I looked for a crystal among 9 crystals that contain germanium with an effective hole mass of 0.34 mₑ within 0.05 mₑ, calculating one candidate at a time with LDA in CP2K. Earlier calculations already give the band gap of every candidate. They are listed below.

| candidate | structure | band gap (eV) |
|---|---|---|
| Si13Ge | R3 | 0.511 |
| SiGe5N8 | R-3m | 2.206 |
| SiGe11 | P3m1 | 0.357 |
| ZrTiGe2O6 | P4/mmm | 1.044 |
| MgCdGe2O6 | R3 | 2.607 |
| SiGe | wurtzite | 0.403 |
| ZrSi5Ge2C4 | R3 | 0.581 |
| ZrSiGeSnO8 | Imm2 | 2.122 |
| SiGeSn6O16 | Pmmm | 1.362 |

For crystals that contain germanium, earlier results show a larger effective hole mass mostly in those with a larger band gap. The search follows this.

1. The first candidate is ZrSi5Ge2C4, with an effective hole mass of 0.46 mₑ.
2. The value is too high, so a smaller band gap is needed. SiGe, at 0.403 eV, gives 0.19 mₑ.
3. The linear estimate from the last two results is a band gap of about 0.502 eV. The closest remaining candidate is Si13Ge, at 0.511 eV, giving 0.22 mₑ.

The search is done and did not find the crystal. Judging from the rule and the three runs made, it should have a band gap between 0.511 eV and 0.581 eV, and none of the candidates not yet tried lies between those values. Of what was computed, ZrSi5Ge2C4 came closest at 0.46 mₑ.